# Screening crystals that contain zinc by effective electron mass

I searched 15 crystals that contain zinc for an effective electron mass of 0.329 mₑ, allowing 0.030 mₑ either way, calculating one candidate at a time with PBEsol in Quantum ESPRESSO. Earlier calculations give the band gap for all candidates. I list them below.

| candidate | band gap (eV) |
|---|---|
| Zn3SeS2 (I-4m2) | 1.7 |
| ZnIn4CdS8 (F-43m) | 1.1 |
| Zn4Si2GeSnN8 (P1) | 1.9 |
| ZnSnO3 (Pca2_1) | 0.7 |
| Mg2ZnCdTe4 (Pm) | 1.2 |
| CaZnO2 (I4_1/amd) | 2.5 |
| Ba2ZnB2O6 (R-3m) | 3.7 |
| Zn7SeS6 (Imm2) | 1.8 |
| Mg3Zn3W2N8 (Pm) | 3.0 |
| MgZn2Te3 (P3m1) | 1.3 |
| Hf4Zn3SnO12 (Im-3) | 3.6 |
| Mg2ZnBe2O5 (Imm2) | 3.0 |
| Mg3ZnSiSnO8 (R3m) | 2.3 |
| MgZn2O3 (I-4m2) | 1.4 |
| Zn5SeS4 (Cm) | 1.8 |

In my earlier results for crystals that contain zinc, those with a larger band gap mostly also have a larger effective electron mass. I used this to guide the choice, but only within crystals that contain zinc. The search began with Mg3Zn3W2N8, which gave an effective electron mass of 0.993 mₑ. The result was above the target, so the next run was ZnSnO3, with its smaller band gap of 0.7 eV. It gave 0.147 mₑ. A straight line through the last two results puts the target at a band gap of about 1.2 eV. Of the candidates left, Mg2ZnCdTe4 comes nearest with 1.2 eV, and it gave 0.109 mₑ. Against the rule of thumb, Mg2ZnCdTe4 took the value further from the target. The band gap evidently does not decide everything, but I continued the search. Since the result was too low, the next candidate needed a larger band gap. I chose Zn4Si2GeSnN8, with 1.9 eV, and got 0.226 mₑ. From a linear estimate through the last two results, the target lies near a band gap of 2.5 eV. The closest remaining candidate is CaZnO2, at 2.5 eV. It gave 0.341 mₑ. Since this result is within the tolerance, I stopped here. This is the crystal the search was for.